The question here is which of 11 crystals of the CsCl type has a lattice parameter a of 3.0154 Å, within 0.0400 Å. We calculate the lattice parameter a for one candidate at a time with LDA in VASP 6.6.1.

For each candidate the mean atomic mass is already available:

\begin{tabular}{lr}
\hline
candidate & mean atomic mass (u) \\
\hline
LiH & 4 \\
TiRu & 74 \\
AlCo & 43 \\
ScIr & 119 \\
AsTe & 101 \\
RbBr & 83 \\
PbTe & 167 \\
CaSc & 43 \\
ScCo & 52 \\
ScPd & 76 \\
MgS & 28 \\
\hline
\end{tabular}

To choose among the candidates, we lean on earlier results for crystals of the CsCl type. In those, a higher mean atomic mass mostly came with a larger lattice parameter a.

1. Our first calculation is for ScIr. The result is 3.1639 Å.
2. That is too high. The next candidate, AsTe, has a lower mean atomic mass (101 u) and gives 3.5337 Å.
3. The result for AsTe moved away from the target, against the rule of thumb, so the mean atomic mass is not all that counts here. We carry on with the search. To bring the value down, we choose a crystal with a lower mean atomic mass, namely ScCo (52 u). The result is 3.0355 Å.

This crystal meets the target of 3.0154 Å within the tolerance, and the search ends.